Objective: one of 10 crystals that contain tantalum with a band gap of 0.66 eV, to within 0.10 eV. Method: PBEsol in the unnamed plane-wave code, one candidate per run.

The shortest interatomic distance of the candidates, known from previous calculations, is listed below.

| candidate | structure | shortest distance (Å) |
|---|---|---|
| LiTaO3 | P4/mbm | 1.96 |
| TaO2F | P4_2/mmc | 1.93 |
| Ta3O7F | Cmmm | 1.92 |
| TaTlO3 | cubic perovskite | 2.02 |
| TaSe2 | rutile | 2.52 |
| TaGe2 | fluorite | 2.68 |
| TaAlO4 | C2/m | 1.81 |
| TaO2 | rutile | 2.01 |
| TaN | P6/mmm | 2.09 |
| Ta2O5 | C2 | 1.90 |

Among crystals that contain tantalum, previous calculations indicate that those with a larger shortest interatomic distance mostly have a smaller band gap, which is used to select the next candidate.

Starting with Ta2O5, the band gap is 2.40 eV. Since the result is too high, the next candidate has a larger shortest interatomic distance. TaN, with 2.09 Å, gives 0.00 eV. A linear estimate in shortest interatomic distance gives about 2.04 Å. The best match left is TaTlO3 (2.02 Å), with 0.61 eV. The crystal therefore matches the target of 0.66 eV within tolerance, after three runs.